Which biaxial strain in the (0001) plane gives V2AlC (P6_3/mmc) a mean nearest-neighbour distance of 2.1806 Å, within 0.0010 Å, is the question here, and calculations with r2SCAN in GPAW 26.7.0 settle it. Runs are available at -2, -1, 0, +1 and +2 % and at no other settings.

A first run at 0 % returns 2.1930 Å. The search now has a value that is too high. Because stretching a crystal usually moves its atoms apart, it turns to -2 %, and this run produces 2.1810 Å. This meets the target of 2.1806 Å within the tolerance, so no further runs are needed.